## Finding the biaxial strain in the (0001) plane that gives Al4GaAs4P (R3m) a set density

At which biaxial strain in the (0001) plane does Al4GaAs4P (R3m) reach a density of 3.78 g/cm³, within 0.01 g/cm³? PBE calculations in VASP 6.6.1 answer this. The search is restricted to the settings -2, -1, 0, +1 and +2 %.

The run at +2 % comes out at 3.56 g/cm³. The value is too low. Since stretching a crystal usually lowers its density, the next setting is +1 %, which gives 3.61 g/cm³. Drawing a straight line through the last two results gives roughly -2.4 %. The closest setting, -2 %, yields 3.78 g/cm³. This is within the tolerance of the target, so the search ends.

The table lists every run above in order of execution.

| strain (%) | density (g/cm³) |
|---|---|
| 2 | 3.56 |
| 1 | 3.61 |
| -2 | 3.78 |